## Finding the share of Ti replaced by Sc that gives TiB2 (P6/mmm) a set Young's modulus

At which share of Ti replaced by Sc would the Young's modulus of TiB2 (P6/mmm) come to 403 GPa, within 7 GPa? We answered this with PET-OMAD-S runs in UPET. Only the settings 0, 33.3, 66.7 and 100 % were accessible to the calculations.

At 33.3 %, the first result was 490 GPa.

The value was above the target, and the direction was not yet known, so we tried 100 % next. This gave 406 GPa.

This met the target of 403 GPa within the tolerance after two runs in total.